The aim is to find, among 9 crystals that contain scandium, a crystal whose effective electron mass is 0.6 mₑ within 0.1 mₑ. Each candidate is calculated in turn with LDA in FLEUR. Geometries come from a prior relaxation with PBEsol. Each candidate's minimum direct gap is known from earlier calculations and appears in the following table.

```
candidate	minimum direct gap (eV)
ScAl3O6 (R3)	5.21
ScAgSe2 (P-3m1)	0.93
YSc2Ga2N5 (R3m)	1.35
ScInN2 (R3m)	1.37
ScIn2N3 (P-3m1)	1.24
Sc2AlInN4 (Pmmm)	0.75
Sc2AlGaN4 (R3m)	1.35
RbScSe2 (R-3m)	1.88
LiScS2 (R-3m)	2.28
```

Earlier results for crystals that contain scandium link minimum direct gap and effective electron mass: where the minimum direct gap is larger, the effective electron mass is mostly larger. This rule guides the search.

1. The first calculation, for ScAgSe2, gives 0.4 mₑ.
2. The value falls short, so the next candidate has a larger minimum direct gap: YSc2Ga2N5 (1.35 eV), giving 0.4 mₑ.
3. Too low, so the search moves to a larger minimum direct gap. RbScSe2, at 1.88 eV, gives 0.6 mₑ.

Its result matches the target of 0.6 mₑ within the tolerance, and the search stops after three runs.